# Screening crystals that contain tin for a target longitudinal speed of sound

Search among 13 crystals that contain tin for a longitudinal speed of sound of 3.99 km/s, within 0.20 km/s. Method: PBE in VASP 6.6.1, one candidate per run.

Mean nearest-neighbour distance from earlier calculations, by candidate:

| candidate | structure | mean nearest-neighbour distance (Å) |
|---|---|---|
| Li2SnF6 | P-31m | 2.0207 |
| Cd2Sn3O8 | C2/m | 2.1110 |
| Si2GeSnO8 | Immm | 1.8418 |
| GeSnO3 | cubic perovskite | 2.1957 |
| AgSn3 | P-6m2 | 3.1047 |
| BaSn2PbO6 | P4/mmm | 2.2443 |
| GeSnS2 | Cm | 2.6076 |
| Si6GeSn | R3m | 2.4215 |
| Si7Sn | P-4m2 | 2.4082 |
| Si3Sn5 | P-43m | 2.6740 |
| Si3SnC4 | R3m | 1.9134 |
| MgSnTe2 | P4/mmm | 3.1044 |
| RbKSn2O3 | R-3m | 2.3624 |

Guide for the choice: in earlier results on crystals that contain tin, those with a larger mean nearest-neighbour distance mostly had a lower longitudinal speed of sound. First candidate: Si7Sn. Its longitudinal speed of sound is 7.15 km/s. Too high. Next is MgSnTe2, with the larger mean nearest-neighbour distance of 3.1044 Å, giving 3.74 km/s. The value is too low. Si3Sn5, with a smaller mean nearest-neighbour distance of 2.6740 Å, comes next and gives 4.38 km/s. No remaining candidate has a mean nearest-neighbour distance between 2.6740 Å and 3.1044 Å, the range implied by the results so far and by the search rule. The search therefore ends without a match. Closest value: 3.74 km/s, for MgSnTe2.